To settle which strain along [1-100] under uniaxial stress yields a mean nearest-neighbour distance of 2.1922 Å for NaNbN2 (R-3m), within 0.0006 Å, a series of r2SCAN calculations was run in VASP. Because runs can only be performed at -1, 0, +1 and +2 %, the question comes down to choosing among these settings.

The search begins at 0 %, where the result is 2.2041 Å.

So far the result is too high. Physics offers a guide here: stretching a crystal usually moves its atoms apart. Following that hint, the next run uses -1 % and yields 2.1923 Å.

The result sits close enough to the target to count as a hit, and the search finishes after two runs.